This section asks what thickness of a film with (11-20) faces brings the mean nearest-neighbour distance of MoC (WC type) to 2.1124 Å. A tolerance of 0.0030 Å applies, and the calculations use r2SCAN in the unnamed code. Calculations are available only at 4.4, 5.8, 7.3 and 8.7 Å.

The initial run is made at 8.7 Å and gives 2.1242 Å. The first run used an extreme setting, and its value was too high. Only settings on one side therefore remain. The next run uses 5.8 Å. It gives 2.0866 Å.

The target lies between the results at 5.8 Å and 8.7 Å. The next run is therefore at 7.3 Å, between the two. It gives 2.1118 Å. With this value the target is reached within the tolerance. The search is complete.